Among 11 crystals that contain cadmium, I searched for a band gap of 5.213 eV within 0.200 eV, running mBJ in VASP for one candidate at a time. Before these calculations, all crystal structures were relaxed with r2SCAN.

Candidates with their known mean atomic mass:

```
candidate     structure  mean atomic mass (u)
MgZn3Cd2O6           P1                 45.10
CdSi2SnO7            C2                 36.30
ZnCdO2           Pmc2_1                 52.45
Cd4Hg2SeS5         P3m1                 90.84
Zn4CdSeS4            Cm                 58.11
Al2CdS4             I-4                 42.09
MgCdB4H16          Cmm2                  8.91
ZnCdO2             P3m1                 52.45
Cd2Pb3Te2Se3       C2/m                133.85
Mg2Zn3Cd3O8          Pm                 44.37
Cd8Te6SeS          Pmm2                110.99
```

The choice is guided by earlier results for crystals that contain cadmium, where a higher mean atomic mass mostly came with a smaller band gap.

Starting with ZnCdO2 (Pmc2_1), the band gap comes out as 1.775 eV.

The result is too low. MgCdB4H16, whose mean atomic mass is 8.91 u and so lower, gives 6.799 eV.

A straight line through the last two results puts the target at a mean atomic mass of about 22.65 u. The closest remaining candidate is CdSi2SnO7 (36.30 u), which gives 4.810 eV.

Result after three runs: no hit. Based on the values so far and the search rule, the crystal being sought should have a mean atomic mass between 8.91 u and 36.30 u, but none of the untried candidates falls in that range. Closest was CdSi2SnO7 at 4.810 eV.